We search for the share of F replaced by Cl that brings the formation energy of CaF2 (Pnma) to -3.90 eV/atom ± 0.07 eV/atom, using PBEsol in the unnamed code. The accessible settings are limited to 0, 12.5, 62.5, 75 and 100 %.

Starting from 100 % gives -2.44 eV/atom. Since the first run, at the extreme setting, came out too high, the search can only move in one direction. 75 % comes next and gives -2.79 eV/atom. The last step helped but fell short. The run at 62.5 %, further along, gives -2.96 eV/atom. The direction is right, so the search continues further, to 12.5 %, and obtains -3.68 eV/atom. The last step did not go far enough. Continuing in the same direction to 0 % yields -3.91 eV/atom. This is within the tolerance, so the search ends after five runs.